### How the thickness of a film with (001) faces controls the ionisation energy of PbF2 (Pnma)

Using GPAW and PBEsol, we look for the thickness of a film with (001) faces at which the calculated ionisation energy of PbF2 (Pnma) equals 6.298 eV, allowing a deviation of 0.020 eV. Keep in mind that runs are available only at 3.8, 7.6, 11.5 and 15.3 Å, so the answer has to be one of these values.

We begin with a run at 11.5 Å, which gives 6.333 eV. The value lies above the target. Since one run does not show the direction, we try 3.8 Å next, which gives 6.659 eV. Because the result moved away from the target, we switch to the opposite side and run at 15.3 Å, which gives 6.284 eV. This result is within the tolerance, which completes the search.